Calculations with UPET, using PET-OMAD-S, are employed to determine the biaxial strain in the (10-10) plane at which the in-plane stress of WMoN2 (P3m1) equals -5.049 GPa to within 1.000 GPa. Calculations are, however, available only at -3, -1.5, +1.5 and +3 %, so the answer must be drawn from these settings alone.

At -3 %, the calculation yields -7.748 GPa. It is known that more stretching needs more tensile stress. As the result obtained so far is too low, the search moves accordingly to +1.5 %, where the value is 6.318 GPa.

On a linear estimate, the target should be met at approximately -2.1 %. The closest setting on offer is -1.5 %, and there the result is -5.088 GPa. The target of -5.049 GPa is thereby met to within the tolerance, and the search stops here.